At which biaxial strain in the (001) plane does the Fermi velocity of AgMo (P4/mmm) reach 6.186 ×10⁵ m/s, within 0.010 ×10⁵ m/s? Calculations with LDA in VASP answer this. We are restricted to runs at -1.2, 0, +1.2 and +2.4 %.

Starting at 0 %, we obtain 6.126 ×10⁵ m/s. Too low so far. To learn which way the value moves, we make a second run at +1.2 %, which gives 6.042 ×10⁵ m/s. From a straight line through the two latest points, the target should be near -0.9 %. At -1.2 %, the nearest possible setting, we get 6.193 ×10⁵ m/s. Since this value lies within the tolerance, no further run is needed.